To find the strain along [1-100] under uniaxial stress for which the uniaxial stress of HfTiN2 (P3m1) is −2.168 GPa (within 0.400 GPa), I ran a series of PBEsol calculations in VASP. Only -1, -0.5, +0.5 and +1 % can be used as settings.

I started at −1 %, which gives −4.253 GPa. At this point the result was too low. It is known that more stretching needs more tensile stress, so the next run used −0.5 % and gave −2.114 GPa. This falls within the tolerance, which ends the search after two runs.